Target: a minimum direct gap of 1.558 eV for Al4GaAs5 (Cm), within 0.006 eV. Setting: strain along [001] under uniaxial stress. Method: vdW-DF-cx in VASP. All geometries had been optimized with r2SCAN before this work. Calculations are available only at -3, -2, -1 and 0 %.

A first run at 0 % yields 1.629 eV. The search began at an end of the available settings. That result exceeds the target. The next candidate is -1 %, on the only side left. It yields 1.601 eV. A straight line through the last two points meets the target near -2.5 %. We take -3 %, the nearest setting, which gives 1.506 eV. The last two runs suggest, by a straight line, about -1.9 %. The closest setting we can use is -2 %. It yields 1.560 eV. The result lies within the tolerance. The search ends after four runs.